This search covers 10 crystals of space group Amm2 that contain arsenic. The target is a minimum direct gap of 1.4 eV, within 0.1 eV. G0W0@PBE calculations in VASP 6.6.1 are run for one candidate at a time. The crystal structures were relaxed beforehand with PBEsol.

The known mean atomic mass of each candidate is given in the following table.

| candidate | mean atomic mass (u) |
|---|---|
| Al3InSb2As2 | 74 |
| Al4AsP3 | 34 |
| Al3InAs4 | 62 |
| Ga3AlAs4 | 67 |
| Al2Ga2AsP3 | 45 |
| Al4As3P | 45 |
| Ga4As3P | 67 |
| In4AsP3 | 78 |
| Ga4AsP3 | 56 |
| GaAl3As4 | 56 |

The choice of candidates follows a trend seen in earlier results for crystals of space group Amm2 that contain arsenic. In these, a higher mean atomic mass usually comes with a smaller minimum direct gap.

The first candidate is GaAl3As4. Its minimum direct gap comes out as 1.9 eV.

The value is above the target. The next candidate needs a higher mean atomic mass. Ga3AlAs4 has 67 u and gives 1.4 eV.

This crystal fulfils the target of 1.4 eV. The search is complete.